At which biaxial strain in its plane does the minimum direct gap of W2Se3S (single layer) come to 1.113 eV? The tolerance is 0.020 eV. Runs are done with PBE in GPAW 26.7.0. The available settings are 0, +1.2, +2.4 and +4.8 %. No others can be run.

The search starts at 0 %, which gives 1.598 eV. Run one was at an extreme setting. The value was above the target. Only one direction is left to search. +1.2 % was tried next. Result: 1.468 eV. The last two points on a straight line give about +4.5 % for the target. The run goes to +4.8 %, the nearest option, and gives 1.123 eV. The value is within the tolerance. The target was 1.113 eV. Runs made: three runs.